**Which pressure brings Si4SnC5 (R3m) to the wanted lattice parameter c?**

At which pressure does the lattice parameter c of Si4SnC5 (R3m) come to 39.210 Å, within 0.040 Å? We run PBE calculations in VASP to find out. At present the workflow accepts just the settings 0, 3, 6, 9 and 12 GPa.

We start at 0 GPa and get 39.411 Å. The current value is too high, and pressure usually shortens the lattice parameters. The next run therefore uses 3 GPa and returns 39.217 Å. The value is close enough to 39.210 Å, so no further runs follow.